# Screening crystals of space group P-43m for a target band gap

Using SCAN in GPAW, we calculate the band gap of 13 crystals of space group P-43m one by one until we find a band gap of 3.128 eV within 0.100 eV. Keep in mind that the geometries come from a PBE relaxation carried out beforehand.

Below is the mean atomic mass of each candidate, known before the search starts.

```
candidate  mean atomic mass (u)
Zr4H7O                       32
Al3GaSb4                     80
Ni4N                         50
ZnCd3Se4                     90
Y3AlN4                       44
Al4As3P                      45
Na5Li3O4                     17
ZnCd3Te4                    114
Al4Sb3P                      63
AlBi3N4                      89
NaLi7O4                      11
Na7LiO4                      19
Hf4H7O                       61
```

What we know from crystals of space group P-43m is that a higher mean atomic mass tends to come with a smaller band gap. The choice of candidates follows from this.

The first calculation, for Y3AlN4, gives 1.042 eV. With the value too low, the next choice is NaLi7O4, which has a lower mean atomic mass of 11 u and gives 5.022 eV. Fitting a straight line to the last two results points to a mean atomic mass of about 27 u. The nearest candidate left is Zr4H7O with 32 u, and we find 0.000 eV. A linear estimate from the last two points suggests a mean atomic mass near 19 u. The closest remaining candidate is Na7LiO4, at 19 u, which gives 2.555 eV. From the last two results, a linear estimate gives a mean atomic mass of about 16 u. Among the crystals not yet calculated, Na5Li3O4 is closest with 17 u. Its result is 3.108 eV. This is the crystal that meets the target of 3.128 eV, so the search is complete.